The question was at which share of Zn replaced by Cd the mean nearest-neighbour distance of MgZn3O4 (Pm) reached 1.99 Å, within 0.01 Å. It was answered with r2SCAN calculations in GPAW. Runs were available for 0, 33.3, 66.7 and 100 %, and only for these.

The first run, at 0 %, gave 1.97 Å. The value from the first run was too low. That run had used an extreme setting, so all remaining settings lay on one side of it, and 33.3 % came next, giving 1.99 Å. This was within the tolerance, and the search ended after two runs.